**AlInAs2 (R3m): matching a target minimum direct gap through the biaxial strain in the (0001) plane**

The task was to find the biaxial strain in the (0001) plane that brought the minimum direct gap of AlInAs2 (R3m) to 0.574 eV, within 0.005 eV. Each run was a TPSS calculation done in VASP 6.6.1. We restricted ourselves to -1, 0, +1 and +2 %, because no calculations could be carried out at any other setting.

We started at 0 % and got 0.608 eV.

That was too high. To learn which way the value changed, we ran a second calculation at +2 %, which gave 0.523 eV.

From the last two points, a straight line gave about +0.8 % for the target. The nearest available setting was +1 %. It gave 0.573 eV.

This was within the tolerance, so the search stopped here.

For reference, every run from the steps above is collected here in the order it was carried out.

<table>
<tr><th>strain (%)</th><th>minimum direct gap (eV)</th></tr>
<tr><td>0</td><td>0.608</td></tr>
<tr><td>2</td><td>0.523</td></tr>
<tr><td>1</td><td>0.573</td></tr>
</table>